**Finding the biaxial strain in the (110) plane that gives AlNi (CsCl type) a chosen Fermi velocity**

This part searches for a value of the biaxial strain in the (110) plane that brings the Fermi velocity of AlNi (CsCl type) to 7.17 ×10⁵ m/s. Results within 0.01 ×10⁵ m/s count as a match. The method is PBE, and the program is CP2K. We were limited to runs at -1.6, -0.8, 0, +0.8 and +1.6 %.

The first run, at 0 %, gives 7.12 ×10⁵ m/s. So far the value is too low. A single run cannot show the direction. The next run is at +1.6 %. It gives 7.01 ×10⁵ m/s. A linear estimate from the last two runs puts the target near −0.73 %. The closest setting I can use is −0.8 %. The result there is 7.14 ×10⁵ m/s. A straight line through the last two runs reaches the target at about −1.35 %. The nearest available setting is −1.6 %. It gives 7.17 ×10⁵ m/s. This value is close enough to 7.17 ×10⁵ m/s. No further runs are needed.

The table below lists all runs described above, in the order they were made.

```json
[
  {"strain (%)": 0, "mean Fermi velocity (×10⁵ m/s)": 7.12},
  {"strain (%)": 1.6, "mean Fermi velocity (×10⁵ m/s)": 7.01},
  {"strain (%)": -0.8, "mean Fermi velocity (×10⁵ m/s)": 7.14},
  {"strain (%)": -1.6, "mean Fermi velocity (×10⁵ m/s)": 7.17}
]
```